Screening crystals of space group P2_1/c by band gap

Target: a band gap of 1.21 eV, within 0.10 eV. Candidates: 15 crystals of space group P2_1/c. I calculate them one by one with LDA, in CP2K. The structures were relaxed beforehand with PBEsol.

The table gives the known mean atomic mass of every candidate.

```
candidate	mean atomic mass (u)
TiO2	26.6
TiCo2NiSi2	46.8
CsHSO4	32.9
CsInTe3	126.1
CoSb2	100.8
NaBS2	24.5
ZrS2	51.8
ZrO2	41.1
CaMgO4	21.4
Ag2Te	114.4
FeAsS	54.3
Sn2P2O7	37.4
MoO3	36.0
MgVBiO5	45.5
La2CdSnO6	60.5
```

Earlier results for crystals of space group P2_1/c show that those with a higher mean atomic mass mostly have a smaller band gap. I use this to choose candidates.

CaMgO4 comes first. It gives 3.36 eV.

Too high. Moving to a higher mean atomic mass, the next choice is La2CdSnO6 (60.5 u), which yields 1.14 eV.

So this is the one, and I stop here.